# CdTiO3 (R-3): adjusting pressure to reach a prescribed mean nearest-neighbour distance

This search seeks the pressure for which CdTiO3 (R-3) has a mean nearest-neighbour distance of 1.9304 Å, with a tolerance of 0.0010 Å. Each run is a PET-OMAD-S calculation performed in UPET. Calculations are available only at the following settings: 0, 2, 4, 6 and 8 GPa.

A first calculation is made at 0 GPa and returns 1.9446 Å. So far the value is too high. It is known that pressure usually brings the atoms closer together. The search therefore moves to 2 GPa, and the result is 1.9395 Å. A linear estimate from the two latest runs gives approximately 5.6 GPa. The nearest available setting is 6 GPa, where the result is 1.9300 Å. This agrees with the target of 1.9304 Å within the tolerance, and the search ends after three runs.

For reference, all runs discussed so far are collected below, in chronological order.

| pressure (GPa) | mean nearest-neighbour distance (Å) |
|---|---|
| 0 | 1.9446 |
| 2 | 1.9395 |
| 6 | 1.9300 |